## Biaxial strain in the (100) plane required for a target effective electron mass in BiSbAs2O10 (P-1)

Calculations with WC in SIESTA 5.4.2 determine the biaxial strain in the (100) plane at which BiSbAs2O10 (P-1) has an effective electron mass of 0.778 mₑ, to within 0.005 mₑ. The available settings are limited to -2, -1, 0, +1 and +2 %.

Starting at +1 %, the calculation gives 0.748 mₑ. The value is too low, and one run does not show the direction. A second run at 0 % gives 0.727 mₑ. From a straight line through the two latest results, the target is expected near +2.4 %. At +2 %, the nearest setting available, the result is 0.779 mₑ. The result lies within tolerance. Total: three runs.